## Search over biaxial strain in the (111) plane for a set volume per atom of Si (diamond)

Target: a volume per atom of 20.7 Å³ for Si (diamond), within 0.1 Å³. To get there, the biaxial strain in the (111) plane is changed and each run is calculated in VASP 6.6.1 with PBE. Calculations are limited to -2, -1, 0, +1 and +2 %.

The first setting tried is 0 %, which gives 20.4 Å³. So far the value is too low. Known from physics: stretching a crystal usually gives it more volume. Next run uses +2 % and gives 21.1 Å³.

A straight line through the last two runs reaches the target at about +0.9 %. The nearest available setting is +1 %, which gives 20.8 Å³. Close enough to 20.7 Å³. Stopped after three runs.